## Strain along [0001] under uniaxial stress as a control on the uniaxial stress of YSc2N3 (P-3m1)

The task: find the strain along [0001] under uniaxial stress at which YSc2N3 (P-3m1) has a uniaxial stress of -3.51 GPa, within 0.70 GPa. We calculate with PET-OMat-S+D3(BJ) in UPET 0.3.1. Here the calculation accepts only a few settings, namely -2, -1, +1 and +2 %.

At +1 %, our first run yields 3.48 GPa.

So far the result is too high. We know that more stretching needs more tensile stress. This points us to -1 %, and the run there gives -3.58 GPa.

This result meets the target within the tolerance, and the search ends.

For exactly -3.51 GPa, interpolation between the runs suggests about -0.98 %.